One of 16 crystals of three elements is to be found whose c-axis thermal expansion coefficient at 300 K is 18.7 ×10⁻⁶/K, to within 2.0 ×10⁻⁶/K. PET-OMAD-S calculations in UPET treat one candidate at a time.

Known bulk moduli of the candidates, from earlier calculations:

```
candidate  structure  bulk modulus (GPa)
Rb2PdC2        P-3m1                34.2
BeHgS2           R3m                69.4
CaMg2Sb2       P-3m1                39.8
TiVC2         P4/mmm               253.5
B2AsN          P-4m2               195.6
NaAlSi        P4/nmm                38.5
RbScSe2         R-3m                42.1
TiTaC2        P4/mmm               270.7
K2PtCl4       P4/mmm                13.6
Al2InAs3        P3m1                62.0
AlIn2As3        P3m1                57.0
SrCd2As2       P-3m1                51.5
BaICl         P4/nmm                26.5
CuPdSb2        P-3m1                96.5
ScInO3      P6_3/mmc               159.3
Ca2PBr          R-3m                36.4
```

For crystals of three elements, a higher bulk modulus has mostly gone with a smaller c-axis thermal expansion coefficient at 300 K in earlier results, and the choice follows this.

First candidate: B2AsN, with -8.2 ×10⁻⁶/K. To raise the result, the next crystal has a lower bulk modulus: CuPdSb2, 96.5 GPa, giving 7.0 ×10⁻⁶/K. Drawing a straight line through the last two results gives a bulk modulus of about 20.2 GPa. The closest remaining crystal is BaICl, at 26.5 GPa, with 19.7 ×10⁻⁶/K. The search is over: this is the crystal sought. Total: three runs.